Which of 10 crystals of three elements reaches a phonon-limited resistivity at 300 K of 14.39 μΩ cm, to within 2.00 μΩ cm? Candidates are calculated in turn with PBEsol in the unnamed plane-wave code.

The table below lists the Drude plasma energy of every candidate, taken from earlier calculations.

```
candidate  structure  Drude plasma energy (eV)
ZrTi2C          Cmmm                     3.951
NbNi2Si2      I4/mmm                     3.619
Ti3MoSi2       P-3m1                     3.392
ZrTi2N          Cmmm                     3.562
Ti3MoGe2       P-3m1                     3.379
Sr3InO         Pm-3m                     2.861
Al4CuMo       I4/mmm                     4.279
TiVN          P4/nmm                     4.830
ZrNi2Si2      I4/mmm                     5.246
Al4CuW        I4/mmm                     4.413
```

For crystals of three elements, earlier results link a higher Drude plasma energy with a lower phonon-limited resistivity at 300 K in most cases, which indicates where to look next.

First, Sr3InO is calculated, giving a phonon-limited resistivity at 300 K of 99.54 μΩ cm. Since the result exceeds the target, the next choice is TiVN, whose Drude plasma energy of 4.830 eV is higher. It yields 15.02 μΩ cm. With this result the crystal sought is found, and no further candidates are examined.